The target is a density of 6.239 g/cm³ for ZrO2 (P2_1/c), with an accepted deviation of 0.010 g/cm³. The required biaxial strain in the (010) plane is found from a series of LDA calculations in GPAW 26.7.0. The available settings are limited to -2.25, -1.5, -0.75 and 0 %, and no runs are possible at other values.

The first run is made at 0 % and gives 6.082 g/cm³. The value obtained so far is too low. Since stretching a crystal usually lowers its density, the next run is made with −1.5 %, which gives 6.200 g/cm³. A straight line through the last two runs reaches the target at about −2.00 %. The nearest available setting, −2.25 %, is used next and gives 6.263 g/cm³. The search is closed without a setting that meets the tolerance. For −2.25 % and −1.5 %, neighbouring settings, the results enclose the target of 6.239 g/cm³, but both miss it by more than allowed. −2.25 % gives the closer result, 6.263 g/cm³. From a linear fit through the two results, about −1.96 % is estimated for the target.